**Share of Te replaced by S required for a given volume per atom of Cd2TeSe (R3m)**

Calculations with Stillinger-Weber, carried out in LAMMPS 22 Jul 2025, are used to find the share of Te replaced by S that brings the volume per atom of Cd2TeSe (R3m) to 26.258 Å³, within 0.200 Å³. Calculations are available only at the following settings: 0, 33.3, 66.7 and 100 %.

The search begins at 33.3 %, with a result of 29.143 Å³.

The result exceeds the target. To find the direction, a second run follows at 100 % and yields 26.230 Å³.

Here the result is close enough to 26.258 Å³ to fall within the tolerance, which ends the search.

For exactly 26.258 Å³, interpolating between runs gives a setting of about 99.4 %.